We look for a crystal with a maximum zone-centre phonon frequency without LO shift of 270 cm⁻¹ within 10 cm⁻¹ among 11 crystals of space group R3m. Each candidate gets its own PET-OMat-S calculation in UPET.

Earlier calculations give the bulk modulus of each candidate, as the following table lists.

```
candidate	bulk modulus (GPa)
MgCd3HgS5	53
Ga7Sb3P4	57
InBSbP	68
Mn2TeS	26
Hf3V2CN4	236
Si7Ge3	77
TaSi7C8	204
Al4InP4N	82
Mg5Se4S	46
AlCdSbS	47
Mg4ZnTe3S2	41
```

For crystals of space group R3m, earlier results link a higher bulk modulus mostly to a higher maximum zone-centre phonon frequency without LO shift. We pick candidates with this in mind.

We start with Mg4ZnTe3S2, which gives 358 cm⁻¹. That is too high, so we take a crystal with a lower bulk modulus: Mn2TeS, with 26 GPa. It gives 270 cm⁻¹. With this the target 270 cm⁻¹ is reached, and this crystal is our answer. The search uses two runs.